**KMgF3 (cubic perovskite): setting the mean nearest-neighbour distance by changing the biaxial strain in the (110) plane**

The target is a mean nearest-neighbour distance of 2.1780 Å for KMgF3 (cubic perovskite), with a tolerance of 0.0009 Å. The biaxial strain in the (110) plane is varied, and each setting is calculated with PBE in Quantum ESPRESSO. Only the values -1, -0.5, 0, +0.5 and +1 % can be sampled in the calculations.

A first run at 0 % yields 2.1930 Å. The value so far is too high. We know that stretching a crystal usually moves its atoms apart. The next run therefore used -0.5 %. It gave 2.1855 Å. A linear estimate from the last two runs puts the target near -1.00 %. The closest setting is -1 %. It gives 2.1779 Å. This is within the tolerance of the target. The search ends here.